At which biaxial strain in its plane does the density of states near the Fermi level of NbS2 (single layer) come to 0.92 states/eV per atom, within 0.01 states/eV per atom? The search answers this with PBEsol calculations in GPAW 26.7.0. Calculations are available only at 0, +1.5, +3 and +6 %.

The starting point is +1.5 %. There the value is 0.88 states/eV per atom. The result is too low. A single run cannot show the direction. The next run is at 0 %, and it gives 0.84 states/eV per atom. A linear estimate gives about +3.0 %. The run is made at +3 %, as close as the settings allow. The result is 0.92 states/eV per atom. The target of 0.92 states/eV per atom is reached within the tolerance. The search ends after three runs.